The task is set for BaF2 (Pnma). At which thickness of a film with (001) faces does its minimum direct gap come to 7.386 eV, within 0.030 eV? Calculations with HSE03 in the unnamed plane-wave code are used to answer this. Before these calculations, the structures had been relaxed with PBE. Calculations can be carried out at 4, 8, 12 and 16 Å, and at no other settings.

First, 8 Å is tried. It gives 7.533 eV. This result is too high. To find the direction, a second run is needed. At 16 Å, it gives 7.329 eV. The target lies between the results at 8 Å and 16 Å. So 12 Å is tried next, between them. It gives 7.396 eV. This lies within the tolerance of the target. The search is finished after three runs.